### Cu4Pd (P4_2/m): setting the density by biaxial strain in the (001) plane

The question is which biaxial strain in the (001) plane brings the density of Cu4Pd (P4_2/m) to 9.99 g/cm³, within 0.01 g/cm³. Calculations with PBEsol in VASP answer it. The set of possible settings is limited to -2.4, -1.2, 0, +1.2 and +2.4 %.

The first run, at 0 %, gives 9.92 g/cm³.

So far the result is too low. Since stretching a crystal usually lowers its density, the next setting is −2.4 %. It gave 10.07 g/cm³.

Fitting a straight line to the last two points puts the target at about −1.1 %. The run at −1.2 %, the nearest option, gives 9.99 g/cm³.

The result lies within the tolerance. No further runs are needed.

For reference, each run from the steps above is listed here in sequence.

```json
[
  {"strain (%)": 0, "density (g/cm³)": 9.92},
  {"strain (%)": -2.4, "density (g/cm³)": 10.07},
  {"strain (%)": -1.2, "density (g/cm³)": 9.99}
]
```